Search among 12 crystals of space group R-3 for a transverse speed of sound of 2.823 km/s, within 0.080 km/s. Each candidate is calculated separately with PBEsol, using the unnamed plane-wave code.

Earlier calculations give the volume per atom for each candidate, as listed below.

```
candidate  volume per atom (Å³)
La2ZrPbO6                 16.12
CdPbO3                    13.95
HfZnO3                    11.44
ScInO3                    12.12
MgGeSe3                   22.23
MgGeS3                    18.82
Ga2O3                     10.17
La2MnNiO6                 11.26
Li2TaNbO6                 10.56
GaInO3                    11.17
MgGeO3                     9.79
MnCoC2O6                   9.48
```

Within crystals of space group R-3, earlier results show that candidates with a larger volume per atom mostly have a lower transverse speed of sound. The next candidate is chosen accordingly. First candidate: MgGeO3, with 4.481 km/s. Too high, so a larger volume per atom is chosen: MgGeS3, at 18.82 Å³. Result: 3.145 km/s. The linear estimate from the last two results is a volume per atom of about 21.00 Å³. The closest remaining candidate is MgGeSe3, at 22.23 Å³, which gives 2.071 km/s. The search ends without a match. From the results so far and the rule that guided the search, the wanted crystal should have a volume per atom between 18.82 Å³ and 22.23 Å³, but none of the untried candidates falls in that interval. The closest result was that of MgGeS3, at 3.145 km/s.